## Ionisation energy among films that contain oxygen

The aim is to identify, among 11 films that contain oxygen, a crystal whose ionisation energy is 6.557 eV within 0.100 eV. Calculations with PBEsol in VASP are performed on one candidate at a time. The table below lists the mean nearest-neighbour distance of every candidate, taken from earlier calculations.

| candidate | crystal structure | film | mean nearest-neighbour distance (Å) |
|---|---|---|---|
| LuNbO4(110) | I4_1/amd | 7.6 Å | 1.91 |
| GeO2(0001) | P3_221 | 5.7 Å | 1.70 |
| Al2SiGeO7(010) | Cm | 3.9 Å | 1.76 |
| LaCuTeO(100) | P4/nmm | 6.2 Å | 2.40 |
| YNbO4(010) | C2/c | 16.4 Å | 1.94 |
| HfTiO4(100) | Pmma | 5.8 Å | 1.91 |
| YCuSO(11-20) | R3m | 11.4 Å | 2.16 |
| ScAl2InO6(10-10) | P-3m1 | 11.2 Å | 1.90 |
| NaNbO3(10-11) | R-3 | 17.7 Å | 1.97 |
| NbAlO4(100) | C2/m | 5.8 Å | 1.84 |
| Li2TaNbO6(11-20) | R-3 | 10.3 Å | 1.89 |

Earlier results for films that contain oxygen show that those with a larger mean nearest-neighbour distance mostly have a lower ionisation energy, and this tendency guides the choice of candidates.

1. For LuNbO4(110), the first candidate, the ionisation energy is found to be 7.420 eV.
2. As the result is too high, NaNbO3(10-11) is chosen next, its mean nearest-neighbour distance of 1.97 Å being larger. It produces 6.541 eV.

With this value the search is complete, as this crystal meets the requirement.